At which pressure does the density of CdTe (zinc blende) reach 5.90 g/cm³, within 0.06 g/cm³? Calculations with LDA in the unnamed plane-wave code answer this. We are restricted to runs at -2, 0, 0.9 and 15 GPa.

We start at 0 GPa. The result is 6.06 g/cm³.

It is known that pressure raises the density. Since the value so far is too high, this points the search toward -2 GPa, and that setting gives 5.77 g/cm³.

The search ends without a match. The results for -2 GPa and 0 GPa, which sit next to each other among the available settings, lie on either side of 5.90 g/cm³, and neither is within the tolerance. The best of them is -2 GPa with 5.77 g/cm³. A straight line between them meets the target near -1.10 GPa.